Tuning the strain normal to the plane of Al2O3 (R-3c) through the biaxial strain in the (0001) plane

The target is a strain normal to the plane of -0.42 % for Al2O3 (R-3c). A deviation of up to 0.09 % is acceptable. We change the biaxial strain in the (0001) plane and calculate with PBE in VASP 6.6.1. Only the following settings can be chosen for a run: -2, -1, +1 and +2 %.

The first run is at +2 %. It gives -0.92 %. The current value is too low. Here the physics helps, since a crystal that is stretched in a plane usually gets thinner across it. The next setting is therefore +1 %. It gives -0.47 %. This result is within the tolerance. No more runs are needed.